Calculations (PBEsol, Quantum ESPRESSO) are used to find at which strain along [100] under uniaxial stress the density of ScNbO4 (Cmmm) equals 4.728 g/cm³, to within 0.005 g/cm³. Calculations can be carried out at -1.6, -0.8, 0, +0.8 and +1.6 % and at no other settings.

The search begins at -1.6 %, which gives 4.806 g/cm³. The value so far is too high. Since stretching a crystal usually lowers its density, the next setting was taken on the side this indicates: -0.8 %, which gave 4.779 g/cm³. A straight line through the last two runs reaches the target at about +0.71 %. The nearest available setting, +0.8 %, gives 4.725 g/cm³. This falls within the tolerance, so no further settings were tried.